Solution: choosing the biaxial strain in the (0001) plane that gives AlAgPt3O8 (R3m) its wanted density

Question: which biaxial strain in the (0001) plane gives AlAgPt3O8 (R3m) a density of 9.248 g/cm³, within 0.020 g/cm³? It is answered by runs with PBEsol in VASP. At settings other than -2, -1, 0, +1 and +2 %, no runs are possible.

The first run, at -1 %, gives 9.330 g/cm³. So far the result is too high, and stretching a crystal usually lowers its density. This points to 0 % as the next setting. It gives 9.246 g/cm³. This is within the tolerance, so the search ends here. An interpolation between the runs puts exactly 9.248 g/cm³ at about -0.02 %.